Here we search for a minimum optical phonon frequency of 44.3 cm⁻¹, within 3.0 cm⁻¹, among 16 crystals of the NiAs type. Candidates are calculated one at a time with MACE-MPA-0 in MACE.

From earlier calculations we already know the mean nearest-neighbour distance of every candidate. Here they are:

| candidate | mean nearest-neighbour distance (Å) |
|---|---|
| TaS | 2.5177 |
| PtBi | 2.8513 |
| AuSn | 2.8685 |
| FePd | 2.6903 |
| PtSb | 2.7919 |
| NiS | 2.3808 |
| PtSn | 2.7783 |
| CuBi | 2.7159 |
| NiSb | 2.6109 |
| NiBi | 2.6983 |
| ZrS | 2.6365 |
| TaP | 2.5093 |
| FeAs | 2.4386 |
| CoCu | 2.4981 |
| NbPt | 2.6949 |
| CoRu | 2.5771 |

To choose the next candidate, we use a trend seen in earlier results for crystals of the NiAs type: those with a larger mean nearest-neighbour distance mostly have a lower minimum optical phonon frequency.

First we calculate ZrS and obtain 150.3 cm⁻¹.

The value is too high, so we choose PtBi, which has a larger mean nearest-neighbour distance of 2.8513 Å. The calculation gives 60.5 cm⁻¹.

That is too high, so the next candidate should have a larger mean nearest-neighbour distance: AuSn, with 2.8685 Å. It gives 46.1 cm⁻¹.

This lies within the tolerance of the target, so we have found our crystal.